At which thickness of a film with (110) faces does the surface energy of Al4Co2NiPt (P4/mmm) come to 2.13 J/m², within 0.01 J/m²? This is determined with PBEsol in Quantum ESPRESSO 7.5. Runs exist for 4, 6, 8 and 9.9 Å and for no other setting.

A first run at 6 Å gives 2.07 J/m².

This falls short of the target, and a single point does not show which way to move. A run at 8 Å gives 2.04 J/m².

Since the last step went the wrong way, 4 Å, on the other side, comes next and gives 2.14 J/m².

The target of 2.13 J/m² is thus met within tolerance, after three runs.